The aim is to find, among 12 crystals that contain oxygen, a crystal whose band gap is 2.4 eV within 0.2 eV. Each candidate is calculated in turn with PBE+D3(BJ) in CP2K 2026.2. The calculations start from structures already relaxed with PBE.

The table gives the mean atomic mass, already known, for every candidate.

```
candidate  structure  mean atomic mass (u)
SiO2          P3_221                  20.0
TeO3            Pnma                  43.9
ZnSnO3           R-3                  46.4
SiO2              Cc                  20.0
MgGeO3          C2/c                  29.0
Cu7AgO4         R-3m                  51.4
Al2O3           C2/m                  20.4
Li5In3O4        C2/m                  36.9
GaInO3           R-3                  46.5
CdHgO2        P4/mmm                  86.2
Si3SnO8         Pmmm                  27.6
InAgSeO         P3m1                  79.4
```

Earlier results for crystals that contain oxygen show that those with a higher mean atomic mass mostly have a smaller band gap, and this guides the choice. Calculated first, TeO3 gives a band gap of 1.0 eV. The value falls short, so the next candidate has a lower mean atomic mass: Si3SnO8 (27.6 u), giving 2.7 eV. Linear estimate from the last two results: a mean atomic mass of about 30.5 u. The closest remaining candidate is MgGeO3, at 29.0 u, giving 2.4 eV. This crystal is the one that was looked for, so the search ends here.